Among 9 crystals of space group Pm-3m, one with an elastic constant C12 of 110 GPa is wanted. Results within 4 GPa count as a match. The elastic constant C12 comes from LDA calculations in GPAW, done for one candidate after another.

For each candidate, the formation energy is already known from earlier work. The table shows these values.

```
candidate  formation energy (eV/atom)
LaBi3Se4                      −0.6085
LaB6                          −0.5689
HfAg3C                         0.8725
LaY3Se4                       −1.9219
CeB6                          −0.4966
Sc3InC                        −0.7663
YAg3C                          0.5053
Ti3InC                        −0.6486
ScAg3C                         0.5462
```

Among crystals of space group Pm-3m, a higher formation energy mostly goes with a higher elastic constant C12. This is known from earlier results. It helps us choose the next candidate. For the first run, I chose LaB6. Its calculated elastic constant C12 is 29 GPa. The last result is below the target. So I looked for a higher formation energy. HfAg3C has a formation energy of 0.8725 eV/atom and gives 146 GPa. From the last two results, a straight line points to a formation energy near 0.4290 eV/atom. Among those left, YAg3C has the closest value, 0.5053 eV/atom. The calculation gives 111 GPa. The target of 110 GPa is met within the tolerance. The search over crystals took three runs.